Among 12 crystals of four elements, one is sought whose effective electron mass lies within 0.02 mₑ of 0.19 mₑ. Candidates are calculated one after the other, using r2SCAN in VASP. Before these calculations, each structure had been relaxed with PBE.

Earlier calculations provide these values of the minimum direct gap:

```
candidate    structure  minimum direct gap (eV)
MgPb4Te2Se3        R3m                    0.982
KPb2IO6          Fm-3m                    2.614
ZnPbTeSe           R3m                    1.293
Bi4TeSeO4         C2/m                    0.380
CdSi2SnO7           C2                    3.379
LuYAl2O6         I-42m                    4.383
CdSi2GeO7           C2                    3.579
AlGaSbAs           R3m                    0.673
SrLi3AlTe4       P-43m                    1.939
HfAg2WS6            R3                    0.651
ScSnSe2I         I-4m2                    0.875
NaLiSO4           P6_3                    5.577
```

The choice is guided by earlier results for crystals of four elements. In these, a larger minimum direct gap mostly comes with a larger effective electron mass.

First candidate: NaLiSO4, with an effective electron mass of 0.61 mₑ. The result is above the target. The next candidate should have a smaller minimum direct gap. SrLi3AlTe4, at 1.939 eV, gives 0.33 mₑ. Too high. AlGaSbAs is chosen next for its smaller minimum direct gap of 0.673 eV. The result is 0.10 mₑ. A straight line through the last two results puts the target at a minimum direct gap of about 1.168 eV. Of the candidates left, ZnPbTeSe comes nearest, with 1.293 eV. It gives 0.23 mₑ. A linear estimate from the last two results gives a minimum direct gap of about 1.102 eV. The closest remaining candidate is MgPb4Te2Se3, at 0.982 eV. The result is 0.23 mₑ. This is too high. A crystal with a smaller minimum direct gap is next: ScSnSe2I, with 0.875 eV. It gives 0.22 mₑ. Search closed without a match after six runs. The results so far and the search rule put the wanted minimum direct gap between 0.673 eV and 0.875 eV. No untried candidate has a minimum direct gap in that interval. The closest result was that of ScSnSe2I, at 0.22 mₑ.